Goal: the strain along [001] under uniaxial stress at which the mean nearest-neighbour distance of ZrTi3O8 (C222) reaches 1.936 Å, within 0.002 Å. Calculations use rigid-ion Morse in LAMMPS 22 Jul 2025. The available settings are -3, -1.5, 0, +1.5 and +3 %. No others can be run.

The search starts at −3 %, which gives 1.908 Å. Stretching a crystal usually moves its atoms apart. The value so far is too low. So −1.5 % is tried next. It gives 1.916 Å. Right direction, too short a step. Next: 0 %. Result: 1.926 Å. A straight line through the last two runs reaches the target at about +1.5 %. The nearest available setting is +1.5 %. It gives 1.935 Å. The value is within the tolerance. The target was 1.936 Å. Runs made: four runs.